## Search for a target band gap among crystals of two elements

I go through 9 crystals of two elements one by one, calculating the band gap with r2SCAN+rVV10 in VASP 6.6.1, until one is within 0.09 eV of 1.73 eV. Known mean atomic mass of each candidate:

| candidate | structure | mean atomic mass (u) |
|---|---|---|
| WAs | I4_1md | 129 |
| CrCl3 | R-3 | 40 |
| GaP | zinc blende | 50 |
| Al2Cu | antifluorite | 39 |
| InBi | zinc blende | 162 |
| KBi2 | cubic Laves | 152 |
| As2O3 | Fd-3m | 40 |
| SnSe2 | P6_3mc | 92 |
| MgO | P4/mmm | 20 |

In earlier results for crystals of two elements, mean atomic masses and band gaps mostly move in opposite directions, a higher mean atomic mass with a smaller band gap. That guides which candidate I try.

For WAs, the first candidate, the band gap is 0.00 eV. Too low, so next a crystal with a lower mean atomic mass: GaP, at 50 u. It gives 1.79 eV. This is the crystal I was looking for, and the search ends after two runs.